The aim is to find the strain along [1-100] under uniaxial stress at which the band gap of ZnSnO3 (R3c) comes to 1.11 eV, within 0.01 eV. Calculations with PBEsol in VASP are used for this. The runs are restricted to the settings 0, +1.2, +2.4 and +3.6 %. Intermediate values cannot be computed.

A first run is made at 0 %. It gives 1.20 eV. Since the first run was made at an extreme setting and returned a value that was too high, the search can continue in one direction only. The next run used +1.2 % and gave 1.16 eV.

From a straight line through the last two points, about +2.7 % is expected to meet the target. The nearest setting is +2.4 %, and it gives 1.11 eV. This value meets the tolerance, and no further runs are needed.